## Hunting for a particular maximum zone-centre phonon frequency without LO shift among crystals with the half-Heusler structure that contain copper

Calculations with PET-OMat-S in UPET, made one candidate at a time, are used to find which of 11 crystals with the half-Heusler structure that contain copper reaches a maximum zone-centre phonon frequency without LO shift of 252.6 cm⁻¹, within 6.0 cm⁻¹.

The candidates and their known values of mean atomic mass are these:

| candidate | mean atomic mass (u) |
|---|---|
| InCuSn | 99 |
| AlGaCu | 53 |
| MgCuN | 34 |
| SrCuSb | 91 |
| MgCuSb | 70 |
| HfAlCu | 90 |
| CuAgPt | 122 |
| AlCoCu | 50 |
| MnCuSb | 80 |
| AlCuAg | 66 |
| CaCuBi | 104 |

Earlier results for crystals with the half-Heusler structure that contain copper show that those with a higher mean atomic mass mostly have a lower maximum zone-centre phonon frequency without LO shift, which helps to guide the choice.

The first candidate is AlCoCu, with a maximum zone-centre phonon frequency without LO shift of 299.3 cm⁻¹. To bring the value down, the next choice has a higher mean atomic mass: MgCuSb, at 70 u, giving 205.8 cm⁻¹. A straight line through the last two points suggests a mean atomic mass near 60 u. Of those left, AlCuAg (66 u) comes closest, and yields 225.4 cm⁻¹. Too low, so we turn to a lower mean atomic mass, choosing AlGaCu (53 u), which gives 248.9 cm⁻¹. This is the crystal being sought, so the search ends here.